# The band gap of Pd2TeSeS2 (single layer) as the biaxial strain in its plane is varied

In this exercise we ask at which biaxial strain in its plane the band gap of Pd2TeSeS2 (single layer) reaches 1.125 eV, within 0.030 eV. We answer the question with PBE calculations in VASP. For this task, the runs have been set up at -1, 0, +1 and +2 % and at no other settings.

The first calculation, at 0 %, yields 1.175 eV. The value lies above the target. Since one run does not show the direction, we try +2 % next, which gives 0.922 eV. With the target enclosed by the runs at 0 % and +2 %, a setting between the two, +1 %, is the natural next step. It yields 1.049 eV. Since 0 % and +1 % are neighbouring settings and neither of their results comes within the tolerance of the target, there is nothing left to try, even though the target of 1.125 eV lies between them. We therefore record 0 %, with 1.175 eV, as the closest setting, and note that linear interpolation puts the target at about +0.4 %.

The runs discussed so far are summarised below, in the sequence in which they were performed.

```
strain (%)  band gap (eV)
0                   1.175
2                   0.922
1                   1.049
```